The aim is the strain along [001] under uniaxial stress giving Ca2TiSiO6 (P4/mmm) a volume per atom of 10.46 Å³, within 0.01 Å³, found by PBE calculations in VASP 6.6.1. The computed data cover only the settings -2.25, -1.5, -0.75 and 0 %.

Initially, at −2.25 %, the value is 10.42 Å³. With the current value too low, the search moves to −0.75 %, because stretching a crystal usually gives it more volume. This setting gives 10.50 Å³. A straight line through the last two runs reaches the target at about −1.50 %, and the nearest available setting, −1.5 %, gives 10.46 Å³. The result matches the target of 10.46 Å³ within the tolerance, so the search ends after three runs.

The following table lists all runs in chronological order.

```json
[
  {"strain (%)": -2.25, "volume per atom (Å³)": 10.42},
  {"strain (%)": -0.75, "volume per atom (Å³)": 10.50},
  {"strain (%)": -1.5, "volume per atom (Å³)": 10.46}
]
```